## Biaxial strain in the (001) plane as a control parameter for the mean nearest-neighbour distance of Si2GeSn (Pmm2)

For Si2GeSn (Pmm2), the biaxial strain in the (001) plane is sought at which the mean nearest-neighbour distance comes to 2.463 Å, with a tolerance of 0.002 Å. Each run is a PET-MAD-S 1.6 calculation in UPET. Calculations are available only at 0, +1, +2 and +3 %.

Beginning at 0 %, the calculation returns 2.452 Å. So far the value is too low. It is known that stretching a crystal usually moves its atoms apart. The next run accordingly used +2 % and obtained 2.472 Å. A straight line through the previous two results crosses the target at about +1.1 %. Taking the nearest available setting, +1 %, yields 2.462 Å. The result is close enough to 2.463 Å to lie within the tolerance, so the search stops here.